**MgSiAs2 (I-42d): the shear strain between [001] and [100] required for a given mean nearest-neighbour distance**

The question was at which shear strain between [001] and [100] the mean nearest-neighbour distance of MgSiAs2 (I-42d) reaches 2.4236 Å, within 0.0006 Å. It was answered by calculations with r2SCAN in the unnamed code. No runs can be made at settings other than 0, +1.8, +3.6 and +5.4 %.

The search was started at +3.6 %, where 2.4162 Å was obtained. Too low a value was obtained, and one run does not show which way to go. A second run at +5.4 % gave 2.4126 Å. By a linear estimate through the last two runs, about -0.1 % would be needed. At 0 %, the nearest setting available, 2.4239 Å was obtained. The target of 2.4236 Å is met within the tolerance, so no further runs were needed.